The share of C replaced by Si at which the lattice parameter b of Nb2CN (Amm2) reaches 3.0119 Å, within 0.0030 Å, is sought by calculations with PBE in Quantum ESPRESSO. Only the settings 0, 33.3, 66.7 and 100 % are available for runs.

The search is started at 66.7 %, where 2.9693 Å is obtained.

The value falls short of the target. Since the direction is not known from a single run, a second run is made at 100 %, giving 2.9435 Å.

A straight line through the last two runs reaches the target at about 12 %. The nearest available setting, 0 %, gives 3.0102 Å.

The tolerance is met, and the search is concluded after three runs.